The question is: what pressure brings the mean nearest-neighbour distance of RuPBr (P-6m2) to 2.5630 Å, to within 0.0007 Å? The calculations use rVV10 in the unnamed plane-wave code. Runs can be done at 0, 0.5, 1 and 1.5 GPa, and at no other setting.

Starting at 0 GPa, the calculation gives 2.5719 Å. At this point the result is too high. It is known that pressure usually brings the atoms closer together. Applying this, the next setting is 0.5 GPa, and the run gives 2.5686 Å. A linear estimate from the last two runs puts the target near 1.35 GPa. We use the closest available setting, 1.5 GPa. It gives 2.5617 Å. Between 0.5 GPa and 1.5 GPa the result passes the target. The run at 1 GPa, inside this range, gives 2.5652 Å. The search ends without a match. The target of 2.5630 Å lies between the results for the neighbouring settings 1 GPa and 1.5 GPa, but neither result is within the tolerance. The closer of the two is 1.5 GPa, with 2.5617 Å. A straight line between the two results reaches the target at about 1.31 GPa.